# Locating the biaxial strain in the (010) plane at which Cr3Ru3P2 (Pm) reaches a target density

Calculations with PET-MAD-S 1.6 in UPET 0.3.1 determine at which biaxial strain in the (010) plane the density of Cr3Ru3P2 (Pm) comes to 8.43 g/cm³ within 0.02 g/cm³. The available settings are limited to -1, 0, +1 and +2 %.

We start at 0 % and obtain 8.57 g/cm³. The current value is too high. Since stretching a crystal usually lowers its density, the next run uses +2 % and gives 8.39 g/cm³.

We narrow the range between 0 % and +2 % with a run at +1 %, which yields 8.48 g/cm³. None of the available settings gives a result within the tolerance. The results for the neighbours +1 % and +2 % enclose the target of 8.43 g/cm³, and +2 % lies nearest with 8.39 g/cm³. Interpolating linearly between them gives roughly +1.6 % for the target.